To find the share of Ag replaced by Au giving Ag (fcc) a density of 17.48 g/cm³ (tolerance 0.40 g/cm³), a series of PBEsol calculations was run in VASP 6.6.1. Permitted settings for the runs: 0, 25, 50, 75 and 100 %.

At 0 %, the calculated value is 10.78 g/cm³. The first run used a setting at one end of the range, and its result was too low. Only settings on one side of it remain, so 50 % is run next. It gives 15.12 g/cm³. A straight line through the last two points meets the target at about 77 %, so the next run is at 75 %, the nearest available setting. It gives 17.21 g/cm³. This meets the target of 17.48 g/cm³ within the tolerance, and the search stops here.

The table below gives the complete sequence of runs.

| share replaced (%) | density (g/cm³) |
|---|---|
| 0 | 10.78 |
| 50 | 15.12 |
| 75 | 17.21 |